Tuning the mean nearest-neighbour distance of HfS2 (CdI2 type) by shear strain between [1-100] and [11-20]

Which shear strain between [1-100] and [11-20] gives HfS2 (CdI2 type) a mean nearest-neighbour distance of 2.5377 Å, within 0.0007 Å? Runs with rev-vdW-DF2 in VASP settle it. You can run the calculation at 0, +1.2, +2.4 and +3.6 %, but at no other setting.

We start at +2.4 % and obtain 2.5329 Å. Since one run cannot tell which way raises the value, the next run is at 0 %, giving 2.5425 Å.

From a straight line through the last two points, the target lies at about +1.2 %. At +1.2 %, the nearest available setting, the run gives 2.5377 Å. The result is close enough to 2.5377 Å, and the search ends here.